This memo records a search for the pressure at which Cr3GaO (Pm-3m) reaches a volume per atom of 10.976 Å³, give or take 0.030 Å³. All runs use PBE in ABINIT. I can run the calculation at 0, 5, 10 and 15 GPa and at no other setting.

Starting point: 0 GPa, with a result of 11.246 Å³. It is known that pressure lowers the volume per atom. The value I have is too high, so I stepped to 10 GPa on the appropriate side and obtained 10.772 Å³. The straight line through the last two results meets the target at about 5.7 GPa. At 5 GPa, the closest setting, the result is 10.992 Å³. That is within tolerance, so I stopped there.

Below is a summary of each run mentioned so far, kept in the order they were made.

```
pressure (GPa)	volume per atom (Å³)
0	11.246
10	10.772
5	10.992
```